Which of 16 films that contain oxygen has an ionisation energy of 4.6 eV (tolerance 0.1 eV)? Candidates are evaluated sequentially with PBE0@PBE in GPAW. Structural relaxation was performed with PBE before the property calculations.

For each candidate, the band gap is available from earlier calculations and is given in the table below.

| candidate | crystal structure | film | band gap (eV) |
|---|---|---|---|
| Li3Zn2SbO6(010) | C2/m | 13.7 Å | 4.8 |
| NbInO4(001) | P2/c | 7.8 Å | 5.0 |
| HfO2(010) | P2_1/c | 5.2 Å | 4.2 |
| Mg3Zn2O5(001) | Immm | 15.1 Å | 3.6 |
| KLaPdO3(100) | C2/m | 13.0 Å | 2.8 |
| Si2N2O(010) | Cmc2_1 | 8.3 Å | 5.2 |
| In2O3(0001) | R-3c | 9.8 Å | 3.3 |
| HfSiO4(110) | F-43m | 8.7 Å | 3.2 |
| AlNO4(100) | I-4 | 6.9 Å | 5.1 |
| NaSbO3(10-11) | R-3 | 9.0 Å | 4.3 |
| ZnO(10-10) | wurtzite | 5.7 Å | 3.7 |
| YClO(100) | P4/nmm | 5.9 Å | 5.7 |
| La2SO2(11-20) | P-3m1 | 6.1 Å | 4.1 |
| ZrSnO4(001) | I4_1/amd | 3.4 Å | 2.3 |
| LiTaO3(11-20) | R3c | 10.4 Å | 6.0 |
| ZnSnO3(10-11) | R-3 | 8.9 Å | 3.5 |

Candidates are ordered using a trend found earlier for films that contain oxygen, in which a larger band gap mostly goes with a higher ionisation energy.

The first calculation, for ZnSnO3(10-11), yields 8.6 eV.

The next candidate, KLaPdO3(100), has a smaller band gap of 2.8 eV, chosen because the last result was too high. Its result is 4.6 eV.

As this result lies within tolerance of the target value, this crystal is the one sought.